We seek the biaxial strain in the (100) plane at which SnSiO4 (Pmn2_1) has a density of 5.805 g/cm³, to within 0.009 g/cm³, and determine it with PBEsol calculations in VASP. Only a discrete set of settings can be examined here, namely -0.75, 0, +0.75 and +1.5 %.

At 0 %, the starting point, the result is 5.859 g/cm³. It helps here to recall that stretching a crystal usually lowers its density. The value obtained so far is too high, so the next run uses +0.75 %, on the side this indicates, and yields 5.801 g/cm³. The run at +0.75 %, giving 5.801 g/cm³, meets the target of 5.805 g/cm³. In all, two runs were needed. Exactly 5.805 g/cm³ would lie, by interpolation between the runs, at about +0.698 %.